Using PBEsol in Quantum ESPRESSO, we calculate the defect formation energy of 12 carbon vacancies one at a time until one comes to 4.64 eV, within 0.10 eV. For each candidate, the maximum shift of a host atom is available from previous calculations and is listed below.

| candidate | crystal structure | defect | max. shift of a host atom (Å) |
|---|---|---|---|
| HfTi2CN2 | Cm | C vacancy, −1.5% biaxial strain in the (11-20) plane, cell of 23 atoms | 0.093 |
| Ti4CN3 | P-3m1 | C vacancy, cell of 31 atoms | 0.056 |
| Zr2HfCN2 | P3m1 | C vacancy, cell of 23 atoms | 0.061 |
| ZrHf2CN2 | Imm2 | C vacancy, cell of 29 atoms | 0.091 |
| GaMo2C | P6_3/mmc | C vacancy, cell of 31 atoms | 0.111 |
| HfC | I4/mmm | C vacancy, +1% biaxial strain in the (001) plane, cell of 31 atoms | 0.085 |
| GeC3 | P-4m2 | C vacancy (next to 2 C), cell of 31 atoms | 0.330 |
| ZrTa3C4 | Pm-3m | C vacancy (next to 4 Ta and 2 Zr), cell of 31 atoms | 0.130 |
| Si5SnC6 | P31m | C vacancy (site 2 of 3), cell of 35 atoms | 0.018 |
| Nb3CN2 | P-6m2 | C vacancy, cell of 23 atoms | 0.029 |
| ZrTa4C5 | I4/m | C vacancy (next to 4 Ta and 2 Zr), cell of 29 atoms | 0.123 |
| Nb6CN2 | P-3m1 | C vacancy, cell of 35 atoms | 0.029 |

Previous results for carbon vacancies point to a simple trend, in which those with a larger maximum shift of a host atom mostly have a lower defect formation energy. The choice of candidates follows this trend. For the first candidate, the C vacancy in ZrTa3C4, the calculation gives 0.60 eV. Too low, so we move to a smaller maximum shift of a host atom and try the C vacancy in Si5SnC6 (0.018 Å). Its result is 4.63 eV. So this is the crystal in question, and no further candidates need to be checked.